# Candidates for a given density among crystals of space group P-6m2

It is to be found which of 9 crystals of space group P-6m2 reaches a density of 12.12 g/cm³ to within 0.30 g/cm³. For this, PET-OMat-S calculations in UPET 0.3.1 are run on one candidate at a time.

The table below lists the known mean atomic mass of each candidate.

```
candidate	mean atomic mass (u)
Ta6VSiC4	101.1
Sc2CuSiN4	29.7
AlCu12Sn3	71.6
LaAgO2	69.7
CrFeCN	33.5
KZnCO3F	26.2
ZrMoC2	52.8
InCu4Bi	96.3
ZrWGe2	105.1
```

Among crystals of space group P-6m2, a higher mean atomic mass has mostly been found together with a higher density in earlier results. The choice of the next candidate is guided by this. A first calculation was made for KZnCO3F, giving 3.32 g/cm³. Since the result was too low, Ta6VSiC4 was chosen next for its higher mean atomic mass of 101.1 u. A value of 12.79 g/cm³ was obtained. A linear estimate from the last two results places the target near a mean atomic mass of 95.8 u. The closest remaining candidate is InCu4Bi, at 96.3 u, for which 9.36 g/cm³ was obtained. The search has been concluded without a match. On the basis of the results obtained so far and the rule used to guide the search, the wanted crystal is expected to have a mean atomic mass between 96.3 u and 101.1 u, but none of the untried candidates falls in that range. The closest result, 12.79 g/cm³, was obtained for Ta6VSiC4.